The question here is which of 15 films that contain selenium has an ionisation energy of 5.974 eV, within 0.040 eV. The ionisation energy is calculated with PBE+D3(BJ) in VASP, for one candidate at a time. The geometries on which these values rest were obtained earlier by relaxation with PBE. The band gap of each candidate is already known from earlier calculations and is listed in the following table.

| candidate | crystal structure | film | band gap (eV) |
|---|---|---|---|
| InAgSe2(110) | I-42d | 4.4 Å | 1.81 |
| Zn5Se3S2(100) | I-4m2 | 8.0 Å | 1.97 |
| KAg3Se2(110) | C2/m | 12.7 Å | 1.51 |
| ZnHg2SeS2(11-20) | P3m1 | 10.4 Å | 0.78 |
| CdSe(110) | zinc blende | 11.0 Å | 1.20 |
| Si4SeO7(110) | – | 12 Å, Se at the surface | 2.67 |
| ZnHgTeSe(11-20) | R3m | 8.8 Å | 1.05 |
| ZnIn2Se4(101) | I-42m | 5.2 Å | 1.38 |
| BiSeI(010) | Pnma | 4.2 Å | 2.04 |
| Zn3TeSeS(010) | Cm | 6.1 Å | 1.99 |
| Cd2SeS(11-20) | P3m1 | 4.3 Å | 2.23 |
| ZnSe2(110) | Pa-3 | 9.0 Å | 0.86 |
| ZnHgSeS(11-20) | P3m1 | 4.1 Å | 2.04 |
| ZnHgSe2(11-20) | R3m | 8.5 Å | 1.03 |
| SnSeS(110) | Imma | 13.5 Å | 0.48 |

Previous calculations on films that contain selenium indicate that the ionisation energy is mostly higher where the band gap is larger. This relation, limited to films that contain selenium, is used to choose the next candidate.

1. A first calculation, for Zn3TeSeS(010), gives 5.621 eV.
2. Being too low, this points towards a larger band gap. The candidate Si4SeO7(110), with a band gap of 2.67 eV, gives 6.557 eV.
3. The last two results, read as a straight line, place the target at a band gap of about 2.25 eV. This points to Cd2SeS(11-20), the nearest of the remaining candidates at 2.23 eV, which gives 6.027 eV.
4. Being too high, this points towards a smaller band gap. The candidate BiSeI(010), with a band gap of 2.04 eV, gives 5.997 eV.

This is the crystal that was sought, and the search ends here.